Finding the biaxial strain in the (110) plane at which Al2Cu (I4/mcm) reaches a target density

Calculations with r2SCAN in the unnamed code were used to determine the biaxial strain in the (110) plane at which Al2Cu (I4/mcm) attains a density of 4.41 g/cm³, within 0.01 g/cm³. Within this study, runs can be made at 0, +1, +2 and +3 % and at no other setting.

We started at 0 %, which gives 4.52 g/cm³.

At this stage the result was too high. It is known that stretching a crystal usually lowers its density, so +2 % was chosen next, giving 4.41 g/cm³. The result agrees with the target of 4.41 g/cm³ within the tolerance, so the search stopped here.